**Target formation energy among crystals that contain zinc**

The question is which of 14 crystals that contain zinc reaches a formation energy of −2.3740 eV/atom, within 0.0800 eV/atom. I compute the candidates one by one with PBE in SIESTA 5.4.2.

For each candidate, the volume per atom is available from earlier calculations:

| candidate | structure | volume per atom (Å³) |
|---|---|---|
| MgZnGe2O4 | Cmmm | 12.1 |
| Zn4AgPd3 | R-3m | 15.1 |
| Zn3Cd3P4 | P-42m | 21.7 |
| MgZn4O5 | Imm2 | 12.3 |
| ZnHg2Te2S | P3m1 | 31.9 |
| Zn2SnO3 | C2 | 14.6 |
| Zn2TeSe | P4/mmm | 21.5 |
| MgZnAl4Se8 | F-43m | 22.7 |
| Mg3ZnO4 | Cmmm | 9.9 |
| Cu2ZnSnS4 | I-42m | 20.6 |
| MnZn3 | Cu3Au type | 13.5 |
| Ba2Ca2LiMg3Zn4 | Pm | 25.6 |
| Zn4GaRe | F-43m | 14.5 |
| ZnCuO2 | C2/m | 9.9 |

Among crystals that contain zinc, those with a larger volume per atom have mostly shown a higher formation energy in earlier results. I relied on this when selecting candidates.

Starting with Ba2Ca2LiMg3Zn4, I obtain a formation energy of −0.1167 eV/atom. The result is too high. I move to a smaller volume per atom and try Mg3ZnO4 (9.9 Å³), which gives −2.4126 eV/atom. This is the crystal I was looking for.